Strain along [001] under uniaxial stress required for a given volume per atom in LiPdPt6 (P4/mmm)

At what strain along [001] under uniaxial stress does the volume per atom of LiPdPt6 (P4/mmm) come to 14.324 Å³, within 0.006 Å³? Calculations with PBEsol in VASP 6.6.1 answer this. Values exist only at -3, -2, -1 and 0 %, with no intermediate settings.

A first calculation at -3 % yields 14.312 Å³. The value so far is too low. Since stretching a crystal usually gives it more volume, the next run uses -1 %, which gives 14.376 Å³. As -3 % and -1 % bracket the target, the intermediate setting -2 % is chosen, with 14.342 Å³. Between the neighbouring settings -3 % and -2 %, the result passes 14.324 Å³, but neither setting comes within the tolerance. -3 % comes closest, with 14.312 Å³. A linear estimate puts the target at about -2.6 %.